## Locating a given ionisation energy among films with (010) faces

Among 12 films with (010) faces, a crystal with an ionisation energy of 4.08 eV, to within 0.08 eV, was sought. Candidates were calculated one after another with PBEsol, using GPAW. The following table records the band gap of the candidates, taken from calculations made earlier.

```json
[
  {"candidate": "Cd2BiAs(010)", "crystal structure": "–", "film": "8 Å, Bi at the surface", "band gap (eV)": 0.271},
  {"candidate": "AlAgSeS(010)", "crystal structure": "Cc", "film": "4.1 Å", "band gap (eV)": 2.529},
  {"candidate": "AlGaSe3(010)", "crystal structure": "Cm", "film": "3.8 Å", "band gap (eV)": 0.927},
  {"candidate": "InAlN2(010)", "crystal structure": "Pmc2_1", "film": "11.5 Å", "band gap (eV)": 1.020},
  {"candidate": "YScIn2N4(010)", "crystal structure": "Cm", "film": "6.6 Å", "band gap (eV)": 0.317},
  {"candidate": "Si3Ge(010)", "crystal structure": "Cc", "film": "6.7 Å, H-capped", "band gap (eV)": 0.535},
  {"candidate": "Y2Si2O7(010)", "crystal structure": "P2_1/c", "film": "10.8 Å", "band gap (eV)": 4.202},
  {"candidate": "ZnGeN2(010)", "crystal structure": "Pna2_1", "film": "6.4 Å", "band gap (eV)": 1.581},
  {"candidate": "NaLiS2(010)", "crystal structure": "C2/m", "film": "4.6 Å", "band gap (eV)": 1.805},
  {"candidate": "SrSO3(010)", "crystal structure": "P2_1/m", "film": "10.5 Å", "band gap (eV)": 3.853},
  {"candidate": "Si5Sn(010)", "crystal structure": "Imm2", "film": "11.9 Å, H-capped", "band gap (eV)": 0.510},
  {"candidate": "NaNO2(010)", "crystal structure": "Imm2", "film": "8.1 Å", "band gap (eV)": 1.814}
]
```

Among films with (010) faces, a larger band gap had been found mostly to go with a higher ionisation energy in earlier results. The search made use of this trend.

The first calculation, for ZnGeN2(010), yielded 6.03 eV.

The value lay above the target, so the search moved to a smaller band gap. For Cd2BiAs(010), with 0.271 eV, the calculation gave 4.13 eV.

With this result the search was complete, as the crystal met the target.